CdCu2SiSe2S2 (Fmm2): reaching a target volume per atom by varying the pressure

For CdCu2SiSe2S2 (Fmm2), the pressure is changed until the volume per atom comes to 19.85 Å³, within 0.02 Å³. Method: PBEsol+D3. Program: SIESTA 5.4.2. Runs are available only at 0, 0.5, 1 and 2 GPa.

The search starts at 0 GPa. The result is 20.10 Å³. Current value: too high. It is known that pressure lowers the volume per atom. That points to 0.5 GPa, which gives 19.98 Å³.

A linear estimate from the last two runs puts the target at about 1.04 GPa. The next run is at 1 GPa, the nearest setting. Result: 19.86 Å³. That is close enough to 19.85 Å³. Search done after three runs.

Runs, in the order made:

```
pressure (GPa)	volume per atom (Å³)
0	20.10
0.5	19.98
1	19.86
```